Which of 10 crystals that contain iron has a mean nearest-neighbour distance of 2.09 Å, to within 0.02 Å? We calculate the mean nearest-neighbour distance for one candidate at a time, using PBEsol in Quantum ESPRESSO 7.5.

For every candidate we already know the mean atomic mass, as shown in the following table.

```
candidate,mean atomic mass (u)
Sr2NbFeO6 (P4/mmm),42.00
MnFeNi6 (P4/mmm),57.87
FeCo2 (I4/mmm),57.90
FeCo2Ni (P2/m),58.10
KLaTaFeO6 (F-43m),51.08
FeTeS (Pmn2_1),71.83
BaCdFeH6 (F-43m),34.63
FeCo3 (Cu3Au type),58.16
Nb4Fe4SbAs3 (P-43m),78.46
VFeO4 (Cmmm),28.46
```

For crystals that contain iron, earlier results suggest that the mean nearest-neighbour distance is mostly larger where the mean atomic mass is higher. This is our guide in choosing the next candidate. First, VFeO4: the calculation gives 1.87 Å. Since the value is too low, we look for a higher mean atomic mass. BaCdFeH6 has 34.63 u, and its result is 1.81 Å. This time the rule of thumb fails: BaCdFeH6 is further from the target than before. So mean atomic mass is not all that counts, and we keep going. We are below the target, so we go to KLaTaFeO6, whose mean atomic mass is higher at 51.08 u. This gives 2.14 Å. That is too high, so we pick a crystal with a lower mean atomic mass: Sr2NbFeO6, whose mean atomic mass is 42.00 u. It gives 2.09 Å. That falls within the tolerance, so the search among the crystals is complete.